## Search over biaxial strain in the (0001) plane for a target band gap in Rb4TiPtBr12 (P-3m1)

Using PBEsol in CP2K 2026.2, we searched for the biaxial strain in the (0001) plane that brings the band gap of Rb4TiPtBr12 (P-3m1) to 1.245 eV, with a tolerance of 0.005 eV. Only the settings -1.6, -0.8, 0, +0.8 and +1.6 % were available for runs, and no values between them have been computed.

A first run at +0.8 % yielded 1.262 eV. The result lay too high. To learn which way to move, we ran a second calculation at +1.6 %, giving 1.288 eV.

A linear estimate from the latest two points places the target at roughly +0.28 %, and the run at the nearest setting, 0 %, returned 1.235 eV. The settings 0 % and +0.8 % are neighbours, and the target of 1.245 eV lies between their results, yet both miss it by more than the tolerance allows. The closest result came from 0 %, at 1.235 eV, and a linear interpolation suggests the target would be reached at about +0.30 %.